# A target formation energy among crystals of space group C2/m

We want a crystal with a formation energy of -1.79 eV/atom, to within 0.06 eV/atom, from a list of 11 crystals of space group C2/m. The calculations, with PBEsol in Quantum ESPRESSO 7.5, go one candidate at a time. The starting point is the volume per atom of each candidate, which earlier calculations have already supplied:

```
candidate   volume per atom (Å³)
Mg2ZnCdS4                  17.63
MnPb2S3                    22.20
CsNa3O2                    19.28
CrPtO2                     10.73
NaLiMgGeO4                  9.73
NaCu3S2                    15.80
NaIn3Ag2S6                 19.59
Cu2AgIr                    13.55
Hf2Ti3NbN6                 10.26
CdCu2SnO4                  13.87
Pt4SiGe                    15.80
```

In earlier results for crystals of space group C2/m, the volume per atom and the formation energy have mostly risen together, so that a larger volume per atom meant a higher formation energy. The search follows this trend.

First in line is NaIn3Ag2S6, with a result of -0.57 eV/atom.

To bring the value down toward the target, we take Cu2AgIr, with a smaller volume per atom of 13.55 Å³. Its result is 0.24 eV/atom.

Contrary to what the volume per atom suggested, Cu2AgIr takes the result further from the target. The rule of thumb has its limits, and we carry on. To bring the value down toward the target, we take NaLiMgGeO4, with a smaller volume per atom of 9.73 Å³. Its result is -2.10 eV/atom.

A linear estimate from the two latest results suggests a volume per atom of roughly 10.24 Å³. Among those not yet tried, Hf2Ti3NbN6 is nearest, with 10.26 Å³. Its result is -1.82 eV/atom.

The value now falls within the accepted range around the target, so this is the crystal the search was after.